Among 11 films with (11-20) faces, we want one whose ionisation energy comes to 4.9 eV, within 0.1 eV. The calculations use WC in SIESTA, one candidate at a time. Before these calculations, the crystal structures had been relaxed with a different method, PBEsol.

Before we start, it helps to look at the band gap of each candidate. These values come from earlier calculations:

```
candidate          crystal structure             film  band gap (eV)
Al4C3(11-20)                    R-3m            6.7 Å            1.4
LiTaO3(11-20)                    R3c            7.7 Å            3.0
Li3AgPCl(11-20)                  R3m            3.5 Å            1.3
ZnBe3Se2S2(11-20)                R3m            5.4 Å            1.7
Y2ScAlO6(11-20)                P-6m2            3.5 Å            3.8
GaAs(11-20)                 wurtzite            8.0 Å            1.5
SiGe2Sn(11-20)                   R3m  4.1 Å, H-capped            2.0
ScAlN2(11-20)                   P3m1            6.7 Å            2.4
In2TeC(11-20)                    R3m            5.9 Å            0.3
VGaC2(11-20)                  P6_3mc            4.9 Å            0.4
Si3Sn(11-20)                     R3m  6.0 Å, H-capped            1.4
```

Earlier results for films with (11-20) faces show that those with a larger band gap mostly have a higher ionisation energy. We use this to guide our choice.

The first candidate is LiTaO3(11-20), which gives 6.9 eV.

We are above the target, which points to a smaller band gap. The next candidate is Li3AgPCl(11-20), with a band gap of 1.3 eV, and it gives 3.0 eV.

If we draw a straight line through the last two results, the target falls at a band gap of about 2.1 eV. The closest remaining candidate is SiGe2Sn(11-20) (2.0 eV), which gives 4.9 eV.

That is the crystal we wanted. The search ends here.